The aim was to find the pressure for which Al3B5N8 (Pmm2) has a volume per atom of 9.77 Å³, to a tolerance of 0.02 Å³. Calculations were carried out with rev-vdW-DF2 in VASP. Runs are available at 0, 0.5, 1 and 2 GPa and at no other settings.

The first calculation, at 0.5 GPa, gave 10.11 Å³.

The next setting, 2 GPa, was selected on physical grounds: the value so far was too high, and pressure lowers the volume per atom. This run gave 9.76 Å³. With this value inside the tolerance, the search was concluded.